At which share of Pd replaced by Pt does the volume per atom of Pd2SiGe (Pmn2_1) come to 15.462 Å³, within 0.020 Å³? I answered this with PBEsol calculations in VASP. The available settings are 0, 25, 50, 75 and 100 %. No runs are possible between or beyond these values.

The search began at 50 %, with a result of 15.383 Å³.

The result lies below the target, but one run says nothing about the direction, so I added a run at 75 %. That gave 15.462 Å³.

Since this lies within the tolerance, no further runs were needed. The search took two runs in total.